Finding the strain along [0001] under uniaxial stress that gives Pt (hcp) a chosen transverse strain

We want to know at which strain along [0001] under uniaxial stress the transverse strain of Pt (hcp) reaches 0.429 %, within 0.040 %. We answer this with PBEsol calculations in VASP 6.6.1. Runs are available at -1.5, -0.75, +0.75 and +1.5 % and at no other settings.

A first calculation at +1.5 % returns −0.385 %. The value obtained so far is too low. Since a crystal that is stretched in one direction usually shrinks across it, the next run uses +0.75 %, which gives −0.198 %. At −1.5 %, the available setting closest to the linear estimate of −1.76 % from the last two runs, the result is 0.451 %. That meets the target: at −1.5 % the result is 0.451 %, found after three runs.